For PtSn (NiAs type), which strain along [0001] under uniaxial stress brings the volume per atom to 20.04 Å³, within 0.01 Å³? We calculate it with PBEsol, using VASP. The settings we can actually compute are -1.5, -1, -0.5 and 0 %, and no others.

At -1.5 % the result is 19.91 Å³. We are too low at the moment. We know that stretching a crystal usually gives it more volume. That points to -1 %, which gives 19.95 Å³. From the last two runs, a straight line gives about +0.13 %. Closest available is 0 %, which gives 20.04 Å³. The result matches 20.04 Å³ within the tolerance, which ends the search after three runs.